Calculations with PBEsol in Quantum ESPRESSO 7.5 determine at which biaxial strain in the (110) plane the band gap of RbHf2GaO6 (P4/mmm) comes to 1.40 eV within 0.01 eV. The available settings are limited to 0, +1.5, +3 and +4.5 %.

At +3 %, the first calculation yields 1.48 eV. The result lies above the target, so we probe +4.5 % to see which way the value moves. This run gives 1.40 eV. This satisfies the tolerance, and the search concludes.